# Finding the biaxial strain in the (0001) plane that gives W2MoO9 (P-3m1) the wanted mean nearest-neighbour distance

Here we search for the biaxial strain in the (0001) plane at which the mean nearest-neighbour distance of W2MoO9 (P-3m1) equals 1.9355 Å to within 0.0009 Å, using PET-OMat-S in UPET. We can only run the calculation at 0, +1, +2 and +3 %.

The starting point is 0 %, with a result of 1.9170 Å. The value so far is too low. Since stretching a crystal usually moves its atoms apart, the next setting to try is +1 %, which gave 1.9236 Å. Drawing a straight line through the last two results puts the target at about +2.8 %. We run at +3 %, the closest setting available, and get 1.9360 Å. That is inside the tolerance for a target of 1.9355 Å, so we stop after three runs.

For reference, here are all the runs described above, in the order we made them.

```
strain (%),mean nearest-neighbour distance (Å)
0,1.9170
1,1.9236
3,1.9360
```